The aim is to identify which of 10 crystals that contain selenium has an effective hole mass of 0.589 mₑ, within 0.020 mₑ. The effective hole mass is calculated for one candidate at a time with PBE in CP2K 2026.2. The minimum direct gap of each candidate is known from earlier calculations and is listed below.

| candidate | minimum direct gap (eV) |
|---|---|
| CdPbSe2 (P-4m2) | 1.1 |
| Ag2GePbSe4 (I-4) | 0.9 |
| Li2AlInSe4 (I-4) | 2.1 |
| BaTiH2Se2 (Pmm2) | 0.7 |
| ZnHgSiSe4 (I-4) | 1.4 |
| ZrHfSe4 (I4_1/a) | 0.7 |
| LuYSe2F2 (R-3m) | 2.7 |
| RbKLa2Se4 (C2/m) | 2.2 |
| Na3YMgSe4 (P-43m) | 2.3 |
| In4TeSe2S (Cm) | 0.5 |

In earlier results for crystals that contain selenium, the minimum direct gap and the effective hole mass mostly rise together: a larger minimum direct gap goes with a larger effective hole mass. This trend is used in selecting the next candidate.

1. Na3YMgSe4 was calculated first and yielded 1.265 mₑ.
2. As the last result is too high, In4TeSe2S, with a smaller minimum direct gap (0.5 eV), was calculated next and gave 0.319 mₑ.
3. A linear estimate from the last two points places the target near a minimum direct gap of 1.0 eV. The closest remaining candidate is Ag2GePbSe4, at 0.9 eV, which yielded 0.596 mₑ.

With this result inside the tolerance, the search among the crystals was concluded after three runs.